**Matching a set bulk modulus among crystals of space group P-3m1**

Target: a bulk modulus of 51 GPa, within 7 GPa, among 11 crystals of space group P-3m1. Candidates are run one by one with r2SCAN in the unnamed plane-wave code. Known mean nearest-neighbour distance of the candidates, from earlier calculations, is listed below.

```
candidate	mean nearest-neighbour distance (Å)
ZrTaC2	2.2741
Gd2O3	2.3132
InAuPd2	2.7473
ZrHf2C2N	2.2874
Hf2TiC3	2.2605
SnPb2Se3	3.0527
NbAl5	2.8026
ScGa2InO6	1.9770
Ti4W5	2.6092
ZrNbC2	2.3169
TaNbC	2.1910
```

Earlier results show a pattern for crystals of space group P-3m1. Those with a larger mean nearest-neighbour distance mostly have a lower bulk modulus, which guides the next pick. Calculated first, TaNbC has a bulk modulus of 253 GPa. That is too high, so a crystal with a larger mean nearest-neighbour distance is next: SnPb2Se3, at 3.0527 Å. It gives 52 GPa. That matches the target of 51 GPa, so this is the crystal sought. The search ends after two runs.